**Searching crystals that contain yttrium for a chosen volume per atom**

In this example, the question is which of 10 crystals that contain yttrium has a volume per atom of 13.58 Å³, within 0.40 Å³. We calculate the volume per atom for one candidate at a time, using MACE-MPA-0 in MACE 0.3.16. As a starting point, the known mean atomic mass of every candidate is listed in the table below.

```
candidate            mean atomic mass (u)
YScGa2O6 (P2_1/c)                   36.93
YAl2Ga2InP6 (Cm)                    48.58
LiY2Si2 (P4/mbm)                    48.18
La2YO2 (I4/mmm)                     79.74
Y2Sc2AlInAs6 (P2/m)                 71.59
La5YO9 (R3)                         61.83
Y3TiO6 (P-62m)                      41.06
Y2Ni3SbCl (R3m)                     73.01
YTi2CoH6 (Amm2)                     24.96
Y3Al3Ga2N8 (Pm)                     37.45
```

What do earlier results for crystals that contain yttrium tell us? Mostly, a higher mean atomic mass goes together with a larger volume per atom, and we will let this guide the choice.

We begin with LiY2Si2. Its calculated volume per atom is 21.29 Å³.

That is too high, so next is a crystal with a lower mean atomic mass: YScGa2O6, at 36.93 u. It gives 12.17 Å³.

Next, we draw a straight line through the last two results. It meets the target near a mean atomic mass of 38.67 u, so we take Y3Al3Ga2N8, the closest remaining candidate at 37.45 u, and get 13.51 Å³.

Here we have found the crystal we wanted, after three runs.